# The pressure at which Sr2MgCu2Bi2O8 (I4/mmm) reaches the wanted change in volume per atom

In this part we want to find the pressure at which the change in volume per atom of Sr2MgCu2Bi2O8 (I4/mmm) reaches -4.4 %, within 0.2 %. To answer this we ran calculations with PBE+D3(BJ) in VASP. The calculations could be done at 1.5, 3, 4.5 and 6 GPa only.

At 6 GPa, the result is -5.5 %.

The value from the first run, at the extreme setting, was too low. With only one direction left to go, we moved on to 4.5 GPa. This run gave -4.3 %.

This meets the target of -4.4 % within the tolerance, which ends the search.

An interpolation between the runs puts the exact value of -4.4 % at about 4.63 GPa.